**The biaxial strain in the (111) plane at which Ca2HgSb (Heusler) reaches the wanted Fermi velocity**

For Ca2HgSb (Heusler), we want a Fermi velocity of 5.707 ×10⁵ m/s (within 0.009 ×10⁵ m/s) and ask which biaxial strain in the (111) plane gives it. Calculations with LAK in VASP were used to find out. All crystal structures come from an earlier relaxation with PBEsol. The calculations could be done at 0, +1, +2 and +3 % only.

The first run, at 0 %, gives 5.830 ×10⁵ m/s.

The value from the first run, at the extreme setting, was too high. With only one direction left to go, we moved on to +2 %. This run gave 5.706 ×10⁵ m/s.

This is close enough to 5.707 ×10⁵ m/s, and we are done after two runs.

Interpolated from our runs, the setting for exactly 5.707 ×10⁵ m/s is about +1.98 %.